This problem asks for the share of Zn replaced by Cd that brings the volume per atom of Zn2SeS (Pmn2_1) to 20.617 Å³, within 0.300 Å³. Each run is a PBEsol calculation in VASP. The settings for which runs can be made are limited to 0, 25, 50, 75 and 100 %. Values between or beyond these cannot be calculated.

The first run, at 50 %, gives 23.463 Å³. This exceeds the target. To learn which way to go, a second run is made at 25 %, which gives 22.137 Å³.

Since the last step went the right way but fell short, the next run is at 0 %. It yields 20.777 Å³. This lies within the tolerance of the target value, and no further runs are needed.